## Setting the mean nearest-neighbour distance of PtMo (Pmma) through the biaxial strain in the (010) plane

Search over biaxial strain in the (010) plane for PtMo (Pmma), target mean nearest-neighbour distance 2.676 Å within 0.002 Å, using LDA in Quantum ESPRESSO 7.5. Settings other than 0, +0.75, +1.5 and +2.25 % cannot be run.

First run at 0 %: 2.702 Å.

Too high at the first run, which used the outermost setting. The next run therefore uses +1.5 % and gives 2.680 Å.

The step went the right way but not far enough. +2.25 % gives 2.671 Å.

The search ends with no setting in tolerance. The results for the neighbouring settings +1.5 % and +2.25 % bracket the target of 2.676 Å. +1.5 % comes closest, at 2.680 Å. Interpolating linearly between them gives about +1.83 %.